This workflow searches 10 crystals that contain lanthanum for one whose net spin moment per atom equals 0.09 μB to within 0.01 μB, calculating candidates one after another with LDA in VASP 6.6.1. The geometries entering the workflow had already been relaxed using PBE, not the method of the property calculations. Earlier calculations already provide the density of states near the Fermi level for every candidate, and these values are collected in the following table.

| candidate | structure | DOS within 0.2 eV of the Fermi level (states/eV per atom) |
|---|---|---|
| LaCoSi | P4/nmm | 0.63 |
| La2CoSnO6 | Fm-3m | 0.20 |
| La2ScFeO6 | P4/mmm | 0.43 |
| RbLaRu2O6 | P4/mmm | 0.73 |
| La2AlRuO6 | P4/mmm | 0.38 |
| KLaRu2O6 | P4/mmm | 0.74 |
| NaLaRu2O6 | P4/mmm | 0.74 |
| LaCrGe3 | P6_3/mmc | 0.39 |
| LaMnO3 | cubic perovskite | 0.26 |
| NaLaVO4 | I4mm | 0.50 |

The choice is guided by earlier results for crystals that contain lanthanum, where the net spin moment per atom is mostly smaller when the density of states near the Fermi level is higher.

For RbLaRu2O6, the first crystal calculated, the net spin moment per atom is 0.00 μB. Since the result lies below the target, a crystal with a lower density of states near the Fermi level is taken next: LaCoSi, at 0.63 states/eV per atom, which gives 0.09 μB. Since the result lies within the tolerance around the target of 0.09 μB, this crystal is the one sought, and the search is complete.